For 11 crystals of space group C2/m, the Debye temperature is computed candidate by candidate with PET-OMat-S in UPET until one reaches 421.82 K within 10.00 K.

Known values of mean atomic mass for all candidates are as follows.

```
candidate,mean atomic mass (u)
Hf4CdPt,170.24
ZrHf3N4,85.34
NaLiS2,23.51
SiSn,73.40
WMoSi2Ge2,80.20
ZrTaNb4N6,60.65
Co3Ni2,58.84
Hf2Ti3CN4,56.86
Co4Ir,85.59
TaNbMo2,116.44
Au2As2P,114.95
```

Candidates are ordered using a trend found earlier for crystals of space group C2/m, in which a higher mean atomic mass mostly goes with a lower Debye temperature.

1. Starting with Hf2Ti3CN4, the Debye temperature is 619.02 K.
2. The next candidate, Au2As2P, has a higher mean atomic mass of 114.95 u, chosen because the last result was too high. Its result is 188.27 K.
3. Linear estimate: mean atomic mass of about 83.45 u. Among the remaining candidates, ZrHf3N4 (85.34 u) is nearest and yields 486.71 K.
4. The last two points, taken as linear, give a mean atomic mass of about 91.78 u for the target. The nearest remaining candidate, Co4Ir with 85.59 u, gives 417.18 K.

This crystal is therefore identified as the one sought, and no further candidates are examined.